Which of 9 crystals that contain aluminium has an effective electron mass of 0.184 mₑ, within 0.030 mₑ? We calculate the effective electron mass with LDA in VASP, one candidate at a time.

The table below gives the minimum direct gap for each candidate, taken from earlier calculations.

| candidate | structure | minimum direct gap (eV) |
|---|---|---|
| NbAlO4 | Cmmm | 1.4 |
| AlGaAg2Te4 | I-4 | 0.7 |
| AlInS3 | P6_3/mmc | 1.2 |
| Sc3AlInN5 | R3m | 1.5 |
| ScAl5N6 | R3 | 4.1 |
| AlIn3N4 | Cm | 0.5 |
| NaAlSeS | R3m | 0.9 |
| AlAuO2 | R-3m | 1.8 |
| AlGeTe3 | P-31m | 0.9 |

The choice is guided by earlier results for crystals that contain aluminium, in which a larger minimum direct gap mostly goes with a larger effective electron mass. Starting with AlIn3N4, we obtain 0.085 mₑ. This is too low, so we move to a crystal with a larger minimum direct gap: NaAlSeS, with 0.9 eV. It gives 0.192 mₑ. That is within the tolerance, so the search ends with this crystal.